Calculations with PET-OMAD-S+D3(BJ) in UPET 0.3.1 are used to locate the pressure at which the lattice parameter c of AlGaAg2O4 (C2/m) equals 5.016 Å to within 0.010 Å. Runs are available only at 0, 5, 10, 15 and 20 GPa.

At 0 GPa, the starting point, the result is 5.040 Å. The last result is too high. Given that pressure usually shortens the lattice parameters, the search continues with 5 GPa. The result there is 4.985 Å. Neither 0 GPa nor 5 GPa gives a result within the tolerance, although the target of 5.016 Å falls between them. These are neighbouring settings, so no other choice remains. The closest result is 5.040 Å, for 0 GPa, and a straight line between the two points reaches the target at about 2.2 GPa.